The aim is the biaxial strain in the (001) plane that brings the strain normal to the plane of Ga2O3 (C2/m) to -0.5 %, within 0.1 %. Calculations with GFN1-xTB in tblite answer this. Calculations are available only at -2, -1, +1 and +2 %.

At -2 %, the first run yields 1.2 %. Because a crystal that is stretched in a plane usually gets thinner across it, a value that is too high calls for +1 %. This gives -0.6 %. This lies within tolerance, so the search stops after two runs.